### Searching crystals of space group Amm2 that contain oxygen for a target mean nearest-neighbour distance

The aim is to identify one of 9 crystals of space group Amm2 that contain oxygen with a mean nearest-neighbour distance of 2.094 Å, accurate to 0.006 Å, and rev-vdW-DF2 calculations in CP2K 2026.2 are carried out candidate by candidate.

Each candidate's mean atomic mass, known from the outset, is collected in the table that follows.

| candidate | mean atomic mass (u) |
|---|---|
| KLaRu2O6 | 48 |
| Zr3HfO8 | 48 |
| SrTiO3 | 37 |
| CaTiO3 | 27 |
| BaTiO3 | 47 |
| RbNbO3 | 45 |
| Sr3ZrHfTiO9 | 48 |
| VIn2PO8 | 37 |
| CeZr3O8 | 45 |

The choice of candidates was guided by earlier results for crystals of space group Amm2 that contain oxygen, in which a higher mean atomic mass is mostly accompanied by a larger mean nearest-neighbour distance.

Calculated first, VIn2PO8 has a mean nearest-neighbour distance of 1.720 Å.

As the result falls short of the target, the search turns to a crystal with a higher mean atomic mass, namely KLaRu2O6 (48 u), and obtains 2.098 Å.

This crystal is therefore the one that was sought, and the search ended there.